Searching point defects in crystals that contain zirconium for a target defect formation energy

Find one of 10 point defects in crystals that contain zirconium whose defect formation energy is 9.09 eV, within 0.30 eV. You compute the candidates one after another using PET-OMat-S in UPET. We start from known values. The next table gives the outward shift of the neighbours of each candidate from earlier work.

```
candidate  crystal structure                                                      defect  mean outward shift of neighbours (Å)
MgZrInC                P-6m2                         In-on-Mg antisite, cell of 32 atoms                                   0.0
Zr3HfO8                 Amm2                  Zr vacancy (site 2 of 2), cell of 23 atoms                                   0.2
ZrHf4C5                 C2/m                  Hf vacancy (site 2 of 2), cell of 29 atoms                                   0.1
ZrTi2N3               I4/mmm                                Zr vacancy, cell of 29 atoms                                   0.1
ZrNb2CN2              I4/mmm                                Zr vacancy, cell of 29 atoms                                   0.0
Zr3Si3N8                  R3                                Si vacancy, cell of 27 atoms                                   0.5
ZrNbW2N4                Pmm2    N vacancy (next to 2 Nb, 3 W and 1 Zr), cell of 31 atoms                                   0.0
ZrHfH4                  C2/m                                Zr vacancy, cell of 23 atoms                                   0.0
ZrTi3Si8                Amm2  Si vacancy (next to 4 Si, 3 Ti and 1 Zr), cell of 35 atoms                                   0.0
ZrHf3C2N2                 Pm         N vacancy (next to 4 Hf and 2 Zr), cell of 31 atoms                                   0.1
```

For point defects in crystals that contain zirconium, previous calculations show that outward shift of the neighbours and defect formation energy mostly rise together. A larger outward shift of the neighbours thus points to a higher defect formation energy, and we choose accordingly.

The search begins with the N vacancy in ZrNbW2N4. The calculation yields a defect formation energy of 1.16 eV. The result lies below the target. You move to a larger outward shift of the neighbours and pick the Zr vacancy in Zr3HfO8 (0.2 Å), which yields 16.13 eV. Too high, so you choose the Hf vacancy in ZrHf4C5, whose outward shift of the neighbours is smaller at 0.1 Å. The calculation gives 9.04 eV. The value is close enough to 9.09 eV, so this crystal is the answer.